A search through crystals that contain molybdenum for a specific formation energy

Out of 8 crystals that contain molybdenum, the goal is one with a formation energy of -0.40 eV/atom, within 0.02 eV/atom. Candidates are calculated one after another with PBEsol in the unnamed plane-wave code. For each candidate, the volume per atom is known from earlier work. The table lists them.

| candidate | structure | volume per atom (Å³) |
|---|---|---|
| NbMo2N3 | I4/mmm | 10.272 |
| Ti3Ru2Mo | P4/mmm | 14.519 |
| VW2MoC4 | Pmm2 | 9.960 |
| Mo2GeC | P6_3/mmc | 13.032 |
| Nb2V3Mo | R-3m | 15.239 |
| WMo | Fd-3m | 15.522 |
| TaMoCN | P-6m2 | 12.110 |
| TiCo6Mo | P-6m2 | 11.018 |

What helps in picking candidates is that, for crystals that contain molybdenum, earlier results mostly pair a larger volume per atom with a higher formation energy.

I started with WMo, which gives -0.01 eV/atom. To bring the value down, the next candidate needs a smaller volume per atom. That is TaMoCN, with 12.110 Å³, which gives -0.40 eV/atom. So this crystal is the one, found after two runs.